Among 17 crystals that contain gallium, we look for a formation energy of -1.626 eV/atom within 0.060 eV/atom, running RPBE calculations in SIESTA for one candidate at a time.

The table shows the mean nearest-neighbour distance of every candidate, taken from earlier calculations.

```
candidate     structure  mean nearest-neighbour distance (Å)
BaGa4Cu3         P4/mmm                                 2.71
Al3Ga3Ni2Pt2         Pm                                 2.51
Ca2GaAuO4        P4/mmm                                 2.24
Li3GaIn             R3m                                 2.80
GaInO3              R32                                 2.09
Ga2SbP             P3m1                                 2.51
Al11Ga             Amm2                                 2.84
LaGa2BiO6           R32                                 2.11
Sc3GaC            Pm-3m                                 2.45
BaSrGa8            C2/m                                 2.84
Ga6InSb7            R3m                                 2.75
AlGa5Sb5P            Cm                                 2.63
BaGa4Ag3         P4/mmm                                 2.88
Zn4GaHgOs2         R-3m                                 2.67
Ga3SbAsP           P3m1                                 2.51
GaInCu2O4         P-3m1                                 1.96
BaGa4Au3         P4/mmm                                 2.85
```

Among crystals that contain gallium, a larger mean nearest-neighbour distance mostly goes with a higher formation energy, according to earlier results. The search uses this to pick candidates. First we calculate BaGa4Ag3 and obtain -0.192 eV/atom. Too high. We therefore turn to Ca2GaAuO4, whose mean nearest-neighbour distance is smaller at 2.24 Å, and obtain -1.604 eV/atom. With this result the crystal matches -1.626 eV/atom, and the search stops after two runs.